# Share of Si replaced by Ga as a control on the lattice parameter c of NiPtIr2Si4 (Pm)

The aim is to find the share of Si replaced by Ga at which NiPtIr2Si4 (Pm) attains a lattice parameter c of 6.0321 Å, to within 0.0070 Å. Calculations with MACE-MPA-0 in MACE provide the answer. We restrict the runs to 0, 6.25, 12.5 and 25 %, and no intermediate settings are computed.

Starting at 12.5 %, we find 6.0556 Å.

The first value is too high, but the way down is not yet clear. A run at 6.25 % gives 6.0370 Å. This is within the tolerance of the target value, so the search ends.